### The biaxial strain in the (001) plane at which AlP (zinc blende) reaches the wanted maximum zone-centre phonon frequency without LO shift

I looked for the biaxial strain in the (001) plane at which AlP (zinc blende) has a maximum zone-centre phonon frequency without LO shift of 430.3 cm⁻¹, within 1.0 cm⁻¹. The runs used PBEsol in VASP. We can only run it at -2, -1, 0, +1 and +2 %.

At 0 %, the result was 434.0 cm⁻¹. The value was too high. With one point I didn't know the direction, so I tried +2 %. That gave 425.3 cm⁻¹. A straight line through the last two runs reaches the target at about +0.9 %. The nearest available setting is +1 %. It gave 429.9 cm⁻¹. This lies within the tolerance of the target. The search took three runs.